Which of the crystals of space group P-1 meets a set band gap

Among 8 crystals of space group P-1, one with a band gap of 0.52 eV, within 0.05 eV, was sought. Candidates were calculated one after another with LDA in VASP 6.6.1. The geometries came from an earlier relaxation with rVV10. For all candidates, the mean atomic mass was known beforehand:

| candidate | mean atomic mass (u) |
|---|---|
| In2SiS3 | 58.98 |
| PdPtTe4O10 | 60.74 |
| V2O5 | 25.98 |
| H9C11O | 7.49 |
| PdPtS4O10 | 36.86 |
| PdPtSe4O10 | 48.59 |
| H12C20S | 8.62 |
| H11C23S2O2F5 | 11.13 |

For crystals of space group P-1, earlier results indicated that the band gap was mostly smaller when the mean atomic mass was higher. Candidates were picked on that basis.

1. The first calculation, for H12C20S, returned 0.79 eV.
2. Since the value exceeded the target, H11C23S2O2F5 was chosen for its higher mean atomic mass of 11.13 u. Its result was 1.57 eV.
3. With H11C23S2O2F5 the result moved away from the target, contrary to the rule of thumb. More than the mean atomic mass was involved, so the search went on. Since the value exceeded the target, PdPtSe4O10 was chosen for its higher mean atomic mass of 48.59 u. Its result was 0.53 eV.

This was the crystal sought, and the search for 0.52 eV ended after three runs.